A screen of crystals that contain zirconium for a target Young's modulus

This entry searches 10 crystals that contain zirconium for a Young's modulus of 69.28 GPa. A deviation of 5.00 GPa is accepted. Each candidate is calculated in turn with SevenNet-0 in SevenNet 0.13.0.

Earlier calculations provide the formation energy for all candidates. The table gives them.

| candidate | structure | formation energy (eV/atom) |
|---|---|---|
| ZrHfAsC | P4/mmm | -0.5856 |
| ZrMoN2 | Pmm2 | -0.9099 |
| Zr3MoN4 | P-6m2 | -1.2715 |
| Zr3NbO8 | R-3m | -3.0589 |
| ZrHf2TiSi4 | Pm | -0.8476 |
| Zr4Pt3RuSi4 | Pm | -1.1031 |
| ZrHf2NbO8 | R3m | -3.1570 |
| Zr3Nb3Hg2 | P321 | 0.0410 |
| ZrHfSeC | R3m | -1.2131 |
| Ba2ZrTaO6 | Fm-3m | -3.0913 |

This search draws on earlier results for crystals that contain zirconium. In those, the Young's modulus was mostly lower when the formation energy was higher. The next candidate is chosen accordingly.

The calculation for ZrHf2NbO8 comes first. Its Young's modulus is 255.06 GPa. This is above the target. The next candidate should have a higher formation energy. The choice is Zr3Nb3Hg2 (0.0410 eV/atom), which gives 69.88 GPa. This result meets the target of 69.28 GPa. The search ends with this crystal.